At which share of Li replaced by Na does the Young's modulus of LiH (rock salt) come to 54 GPa, within 2 GPa? This was determined from PBEsol calculations in VASP. Within this study, runs can be made at 0, 25, 75 and 100 % and at no other setting.

At 25 %, the initial calculation yields 75 GPa. The value exceeds the target, and with a single run the direction is unknown. At 75 %, a second calculation gives 54 GPa. Since this result is within the tolerance, no further runs were needed. In total, the search took two runs.